Among 11 crystals with the zinc-blende structure, the search is for a crystal with a minimum direct gap of 9.565 eV, within 0.100 eV, and the candidates are taken one by one and calculated with r2SCAN+D3(BJ)-ATM using the unnamed code. For each of the candidates, the mean nearest-neighbour distance is known from previous calculations, as summarised in the table that follows.

| candidate | mean nearest-neighbour distance (Å) |
|---|---|
| ZnTe | 2.63 |
| BSb | 2.26 |
| BN | 1.56 |
| GaP | 2.35 |
| BP | 1.96 |
| ZnS | 2.32 |
| InP | 2.55 |
| InAs | 2.63 |
| ZnSe | 2.44 |
| AlP | 2.36 |
| BAs | 2.07 |

The choice of candidates is guided by earlier results for crystals with the zinc-blende structure, in which the minimum direct gap is mostly smaller where the mean nearest-neighbour distance is larger. For the first candidate, BSb, the result is 2.936 eV. Since this is too low, a crystal with a smaller mean nearest-neighbour distance is taken next: BP, with a mean nearest-neighbour distance of 1.96 Å, which gives 3.615 eV. Because the value is below the target, BN is tried next, since its mean nearest-neighbour distance of 1.56 Å is smaller. It returns 9.609 eV. This is accordingly the crystal that the search set out to find.